The task is to find, among 12 crystals that contain bromine, one with a Debye temperature within 6.0 K of 139.5 K. Each candidate requires a separate PET-OMat-S calculation in UPET 0.3.1.

The mean atomic mass of each candidate, known beforehand, is given in the table.

| candidate | structure | mean atomic mass (u) |
|---|---|---|
| Rb3BrCl2 | P-3m1 | 67.9 |
| Y2ZnP2Br2 | R3m | 66.4 |
| Ca2I3Br | C2/m | 90.1 |
| Ni2PBr | P-4m2 | 57.1 |
| La3ScBr3 | Pm-3m | 100.2 |
| Sr3AsBr3 | Pm-3m | 82.5 |
| Li6VBr2Cl6 | Fm-3m | 31.0 |
| NaHgBr2 | R-3m | 95.8 |
| Ca2PBr | R-3m | 47.8 |
| Li6VBr8 | Fm-3m | 48.8 |
| Cs4NbBiBr12 | R-3m | 99.6 |
| Cs2AgSbBr6 | Fm-3m | 97.5 |

Earlier results for crystals that contain bromine show that those with a higher mean atomic mass mostly have a lower Debye temperature. This guides the choice of the next candidate.

Starting with Y2ZnP2Br2, the calculated Debye temperature is 186.9 K. Too high. Next: Sr3AsBr3, with a higher mean atomic mass (82.5 u). Result: 224.7 K. The result for Sr3AsBr3 runs counter to the expected trend and moves away from the target, which shows that more than the mean atomic mass is involved. Further candidates are calculated. Since the value lies above the target, Cs4NbBiBr12 is chosen for its higher mean atomic mass of 99.6 u. It yields 77.8 K. A straight line through the last two results puts the target at a mean atomic mass of about 92.4 u. Of the crystals left, Ca2I3Br comes nearest, with 90.1 u, and gives 143.7 K. This is the crystal sought. The search is complete after four runs.